Zr4Hf3Sn (Pmm2): reaching a set volume per atom by adjusting strain along [001] under uniaxial stress

My target is a volume per atom of 22.907 Å³ for Zr4Hf3Sn (Pmm2), with a tolerance of 0.020 Å³. I vary the strain along [001] under uniaxial stress and calculate each setting with MACE-MPA-0 in MACE. I can only run calculations at the following settings: 0, +1.5, +3 and +4.5 %.

At 0 % I get 22.683 Å³.

The value so far was too low. Since stretching a crystal usually gives it more volume, I moved to +3 %, on the side this points to, and obtained 22.920 Å³.

Since this is within the tolerance, no further runs were needed.

To reach exactly 22.907 Å³, the interpolated setting would be about +2.84 %.